The question here is at which biaxial strain in the (001) plane the volume per atom of ZrTi6N7 (C2/m) reaches 9.906 Å³, within 0.020 Å³. I answer it with calculations using PBEsol in VASP 6.6.1. For reference, the settings that can be run are -1.5, -0.75, 0, +0.75 and +1.5 %. Values in between cannot be computed directly.

At 0 % the result is 9.690 Å³. So far the result is too low. It is known that stretching a crystal usually gives it more volume. That points to +1.5 % as the next setting, and it gives 9.902 Å³. The target of 9.906 Å³ is now met within the tolerance, so the search ends after two runs.